We look for a crystal with a maximum zone-centre phonon frequency without LO shift of 272.1 cm⁻¹, allowing 20.0 cm⁻¹. There are 16 candidates, all crystals that contain aluminium. The calculations use r2SCAN in VASP, one candidate at a time. The table below gives the bulk modulus for each candidate. The values come from earlier calculations.

| candidate | structure | bulk modulus (GPa) |
|---|---|---|
| AlB2PN2 | P3m1 | 217.89 |
| AlN | rock salt | 278.45 |
| BaAlPb | P-6m2 | 34.77 |
| Al3SbAs2 | I-4m2 | 68.68 |
| AlN | P4_2/mnm | 200.27 |
| V2Al | I4/mmm | 161.38 |
| Y2ScAlN4 | P2/m | 189.53 |
| Cr2Al | I4/mmm | 202.85 |
| AlIn2AsP2 | I-4m2 | 72.13 |
| AlNi | C2/m | 168.64 |
| YScAlN3 | P3m1 | 205.33 |
| Al3As2N | I-4m2 | 100.83 |
| AlN | wurtzite | 212.13 |
| AlGaBi2 | P3m1 | 43.66 |
| AlBP2 | R3m | 110.25 |
| MgAl4CdO8 | F-43m | 201.91 |

The rule for crystals that contain aluminium is simple. A higher bulk modulus mostly comes with a higher maximum zone-centre phonon frequency without LO shift. So bulk modulus guides the search. First candidate: AlB2PN2. Result: 982.6 cm⁻¹. This is too high, so we need a lower bulk modulus. BaAlPb has 34.77 GPa. Its result is 277.5 cm⁻¹. This is the crystal we were looking for.